Target: a lattice parameter a of 3.857 Å ± 0.004 Å for Ga2TeSe (P-6m2). The setting varied is pressure, and each run is a PBE+D3(BJ) calculation in GPAW. The available settings are limited to 0, 1, 2, 3 and 4 GPa.

A first calculation at 0 GPa returns 3.940 Å.

The value so far is too high. Since pressure usually shortens the lattice parameters, the next run used 1 GPa, which gave 3.914 Å.

On a straight-line estimate the target falls at about 3.2 GPa, so the next run is at the nearest setting, 3 GPa. It gives 3.869 Å.

The last two runs, joined by a straight line, point to about 3.5 GPa. Taking the nearest available setting, 4 GPa, gives 3.848 Å.

The search ends without a match. The target of 3.857 Å lies between the results for 3 GPa and 4 GPa, which are neighbours among the available settings, yet both are outside the tolerance. 4 GPa comes closest with 3.848 Å. Interpolating linearly gives roughly 3.6 GPa.